This record follows a search for the strain along [0001] under uniaxial stress that brings the band gap of MgPbSeS (R3m) to 0.62 eV, within 0.01 eV. All runs used PBEsol in VASP. Calculations are available only at the following settings: -2.4, -1.2, 0, +1.2 and +2.4 %.

Starting at -1.2 %, we obtain 0.71 eV. Too high. Since one point says nothing about the direction, we make a second run at +1.2 %, which gives 0.62 eV. Since this is within the tolerance, the search is complete.